The question addressed here is which pressure brings the lattice parameter b of GeTeO4 (Cmmm) to 6.568 Å, to within 0.010 Å, and it is answered by a series of PBEsol calculations with GPAW 26.7.0. Within the present set of calculations, the setting can take only the values 0, 5, 10, 15 and 20 GPa, and values in between are not accessible.

Starting at 15 GPa, we obtain 6.613 Å.

As the current result is too high and pressure usually shortens the lattice parameters, the search continues on the side this indicates, with 20 GPa. That run gives 6.565 Å. This lies within the tolerance around the target of 6.568 Å, so the search ends here after two runs.